The aim is to determine at which pressure the minimum optical phonon frequency of ZrH (P4_2/mmc) reaches 145.9 cm⁻¹, within 0.6 cm⁻¹. This is addressed with calculations at the PBE level in VASP. Calculations are available only at 0, 3, 6 and 12 GPa.

Initially, a run is made at 0 GPa. It returns 141.5 cm⁻¹. A value that is too low at the very edge of the range leaves only one direction open. Accordingly, 3 GPa is tried next, with a result of 144.7 cm⁻¹. The target has not yet been reached, although the last step went the right way. The next calculation is carried out beyond the previous setting, at 6 GPa, giving 147.5 cm⁻¹. The search ends without a setting that satisfies the tolerance. Settings 3 GPa and 6 GPa are neighbours, and the target of 145.9 cm⁻¹ lies between their results. Of these, 3 GPa comes closest, at 144.7 cm⁻¹. Interpolating linearly, the target would be reached near 4.3 GPa.